Our aim is to find the share of Si replaced by Sn at which Si3GeO8 (Immm) has a lattice parameter a of 5.799 Å, within 0.040 Å. To this end we carry out a series of MACE-MPA-0 calculations in MACE. We should keep in mind that runs are possible only at 0, 33.3, 66.7 and 100 %.

The first run, at 66.7 %, gives 6.051 Å.

The value is above the target, but from one run alone we cannot tell in which direction to go. A second run at 33.3 % gives 5.777 Å.

This meets the target of 5.799 Å within the tolerance, which brings the search to an end.